Goal: find the thickness of a film with (11-20) faces at which the mean nearest-neighbour distance of Li3GaIn (R3m) reaches 2.724 Å, within 0.001 Å. We run PET-OMat-S calculations in UPET. The only settings we can calculate are 4.6, 6.9, 9.2 and 11.5 Å.

First run at 6.9 Å: 2.727 Å.

That is too high, and one run does not show which way to go. A second run at 4.6 Å gives 2.724 Å. That lies close enough to 2.724 Å, and the search ends after two runs.